# Worked exercise: setting the volume per atom of As (Cmce) through the pressure

Task: find the pressure that gave As (Cmce) a volume per atom of 21.07 Å³, to within 0.05 Å³. The calculations were done with PBE+D3(BJ) in GPAW. Calculations were limited to the settings 0, 0.5, 1 and 2 GPa.

Starting at 0 GPa, we found 21.64 Å³. Given a value that was too high, and given that pressure lowers the volume per atom, the search moved to 0.5 GPa. The calculation returned 21.34 Å³. Drawing a straight line through the last two results, we estimated the target at about 0.95 GPa. We ran at 1 GPa, the nearest available setting, and obtained 21.07 Å³. This was within the tolerance of the target, and the search ended after three runs.